**Dependence of the density of RbPbBr3 (cubic perovskite) on pressure**

This section determines the pressure for which the density of RbPbBr3 (cubic perovskite) is 4.77 g/cm³ within 0.05 g/cm³. All runs use PBE in GPAW. Runs are available at 0, 2, 4 and 6 GPa and at no intermediate or further settings.

The run at 0 GPa is the first and gives 4.13 g/cm³. Because pressure raises the density, a value that is too low indicates which side to search. The next setting was 4 GPa, and the result was 4.79 g/cm³. This is within the tolerance, so the search ends after two runs.